### The volume per atom of CdSn2O5 (Cmcm) and the biaxial strain in the (001) plane needed to hit the target

My goal was a volume per atom of 14.637 Å³ for CdSn2O5 (Cmcm), within 0.040 Å³, by adjusting the biaxial strain in the (001) plane. I did the calculations in SIESTA 5.4.2 at the PBE level. Runs are possible only at -4.5, -3, -1.5 and 0 %.

The first calculation was at 0 %. It came out at 15.101 Å³. The value so far was too high. Since stretching a crystal usually gives it more volume, I knew which side to go to, and the next run at −1.5 % gave 14.853 Å³. A linear estimate from the two latest runs gives about −2.8 %. The nearest available setting is −3 %, and there the result was 14.620 Å³. This is close enough to 14.637 Å³, and the search ended with that run.

I have put all of these runs in a table below, in the order they were done.

| strain (%) | volume per atom (Å³) |
|---|---|
| 0 | 15.101 |
| −1.5 | 14.853 |
| −3 | 14.620 |